Search over pressure for a wanted change in volume per atom of HgSiBi2 (P3m1)

The question was at which pressure the change in volume per atom of HgSiBi2 (P3m1) reaches −7.8 %, within 0.5 %. It was answered by calculations with PBEsol in VASP 6.6.1. Runs can only be carried out at the following settings: 1.5, 3, 4.5 and 6 GPa.

The search was started at 1.5 GPa, where −3.4 % was obtained.
Since the first run already used an extreme setting and its value came out too high, the search could only continue in one direction. The next run was made at 4.5 GPa, which gave −8.9 %.
The results at 1.5 GPa and 4.5 GPa lie on either side of the target. A run at 3 GPa, in between, gave −6.3 %.
The target of −7.8 % could not be met within the tolerance. It falls between the results for 3 GPa and 4.5 GPa, two neighbouring settings, and of these 4.5 GPa is closer, with −8.9 %. Interpolating linearly between the two results places the target at about 3.9 GPa.

A complete list of the runs is given below, in chronological order.

```
pressure (GPa),change in volume (%)
1.5,-3.4
4.5,-8.9
3,-6.3
```